Which of the crystals that contain copper has the wanted density?

Among 10 crystals that contain copper, I look for one with a density of 6.4 g/cm³, allowing 0.2 g/cm³ either way. Each candidate is calculated separately with r2SCAN+D3(BJ) in the unnamed plane-wave code. The table below gives the mean atomic mass of each candidate, which is known in advance.

```
candidate	mean atomic mass (u)
Cu2ZnSnSe4 (I-4)	78.38
Ti2CuRu (P4/mmm)	65.09
GaCuO2 (I4mm)	41.32
ZnCu2SiS4 (Pmn2_1)	43.60
Cu3Au (I4/mmm)	96.90
Cu2WS4 (P-42m)	62.74
BeCu2GeTe4 (I-4)	89.89
TiAlCu2 (Heusler)	50.49
Cu2AuSn3 (Cm)	113.37
CuSn4 (Ccce)	107.68
```

Among crystals that contain copper, a higher mean atomic mass mostly goes with a higher density, as earlier results show. This tells me which candidate to try.

First I calculate GaCuO2, which gives 5.4 g/cm³.

Since the value is too low, I choose a crystal with a higher mean atomic mass, namely TiAlCu2 at 50.49 u. Its result is 6.4 g/cm³.

This is the crystal I was looking for, so the search ends here.